Here we search for one setting. What shear strain between [001] and [100] brings the Fermi velocity of IrW (Cmmm) to 4.407 ×10⁵ m/s? We accept any result within 0.004 ×10⁵ m/s. The runs use the unnamed code with PBEsol. We can only run the calculation at a fixed set of settings. These are 0, +1.5, +3 and +4.5 %.

Our starting point is +4.5 %. There the value is 4.320 ×10⁵ m/s. We started at the extreme setting. The value was too low. So we can only move in one direction, and +1.5 % comes next. It gives 4.388 ×10⁵ m/s. From a straight line through the last two results, we expect the target near +0.7 %. The nearest setting on offer is 0 %. There we get 4.405 ×10⁵ m/s. That meets the tolerance. No further runs are needed.

Here is the full list of runs. The order is the order of calculation.

| strain (%) | mean Fermi velocity (×10⁵ m/s) |
|---|---|
| 4.5 | 4.320 |
| 1.5 | 4.388 |
| 0 | 4.405 |